The question here is which of 9 crystals of two elements has an elastic constant C11 of 624 GPa, within 20 GPa. I calculated the elastic constant C11 for one candidate at a time with TPSS in VASP.

For each candidate, the formation energy was already available from earlier calculations. These values are as follows.

```
candidate    structure  formation energy (eV/atom)
HfN          rock salt                      −1.849
GaAs       zinc blende                      −0.340
WS3          ReO3 type                       0.058
WO3          ReO3 type                      −2.053
ZrN          rock salt                      −1.859
AlSb          wurtzite                      −0.126
AlAs       zinc blende                      −0.492
InAs       zinc blende                      −0.208
AlSb       zinc blende                      −0.129
```

Among crystals of two elements, a higher formation energy has mostly gone with a lower elastic constant C11 in earlier results. This guided the choice of candidates.

I began with AlSb (zinc blende), which gave 79 GPa. With the result too low, a lower formation energy was called for, and WO3 (−2.053 eV/atom) came next, giving 637 GPa. This crystal is the one that was sought, and the search ended after two runs.